Finding the strain along [001] under uniaxial stress that gives In2Cu (antifluorite) the wanted volume per atom

At which strain along [001] under uniaxial stress does the volume per atom of In2Cu (antifluorite) reach 20.368 Å³, within 0.010 Å³? To answer this I ran calculations with PBEsol in VASP 6.6.1. Only the settings -0.8, 0, +0.8 and +1.6 % can be run, and no values in between.

The starting point was 0 %, where the result was 20.453 Å³. With the result too high, I relied on the fact that stretching a crystal usually gives it more volume. That points towards −0.8 %, which gave 20.366 Å³.

As this is within the tolerance, no further runs were needed. The search took two runs in total. If one interpolates between the runs, a value of exactly 20.368 Å³ corresponds to about −0.782 %.